# Which of the films with (110) faces has the wanted ionisation energy

We search 11 films with (110) faces for an ionisation energy of 5.72 eV, within 0.10 eV. Candidates are calculated one by one with LDA in GPAW 26.7.0. The structures were relaxed beforehand with r2SCAN.

The table below shows the band gap of each candidate, as found in earlier calculations.

| candidate | crystal structure | film | band gap (eV) |
|---|---|---|---|
| RbBr(110) | rock salt | 9.9 Å | 3.6 |
| MgScGa(110) | half-Heusler | 9.0 Å | 0.2 |
| SiO2(110) | rutile | 8.9 Å | 3.6 |
| AlPO4(110) | C222_1 | 5.1 Å | 5.8 |
| ZnO(110) | zinc blende | 6.4 Å | 1.3 |
| PbS(110) | rock salt | 12.5 Å | 1.0 |
| K2SiF6(110) | Fm-3m | 11.4 Å | 6.6 |
| ZnS(110) | zinc blende | 5.7 Å | 2.3 |
| CsTlICl(110) | P4mm | 13.7 Å | 2.9 |
| SrCaTe2(110) | P4/mmm | 12.9 Å | 1.7 |
| TlI(110) | CsCl type | 14.9 Å | 1.6 |

Among films with (110) faces, those with a larger band gap mostly have a higher ionisation energy, according to earlier results. The search follows this.

1. First comes K2SiF6(110), with a result of 8.38 eV.
2. This lies above the target. We move to a smaller band gap and pick CsTlICl(110) (2.9 eV). It gives 5.22 eV.
3. The value is too low. Next comes RbBr(110), whose band gap is larger, at 3.6 eV. It gives 5.66 eV.

This is the crystal we looked for.